Looking for a mean nearest-neighbour distance of 2.98 Å within 0.04 Å among 13 crystals that contain lithium, calculating one candidate at a time with PET-MAD-S 1.6 in UPET. We already have the mean atomic mass for all candidates, listed here:

```
candidate,structure,mean atomic mass (u)
Li2GaRh,F-43m,46.63
Li4GaBSb2,R-3m,43.98
LiIn3Sb2Te2,P-4m2,106.27
LiAgCl3,R3c,44.23
LiAlAg2,Heusler,62.42
K2Li3TlI3Br3,Cm,76.98
Li5TaO5,C2/m,26.88
Li4Zn4Sb3P,P-43m,57.13
LiIn,CsCl type,60.88
Li2PbF6,P321,37.23
Ca2Li2AsP,Pmm2,33.32
Li2NbSbO6,R3,32.45
Li2AgSb,F-43m,60.88
```

Among crystals that contain lithium, a higher mean atomic mass mostly goes with a larger mean nearest-neighbour distance in earlier results. We use that to guide the choice.

LiIn goes first and gives 2.92 Å. Too low, so we chose LiAlAg2, with a higher mean atomic mass of 62.42 u. It gives 2.72 Å. That went the wrong way for LiAlAg2. Mean atomic mass clearly isn't the whole story, but the search goes on. To bring the value up toward the target, a higher mean atomic mass was tried: K2Li3TlI3Br3, at 76.98 u, which gave 2.98 Å. This is the crystal we were looking for, found after three runs.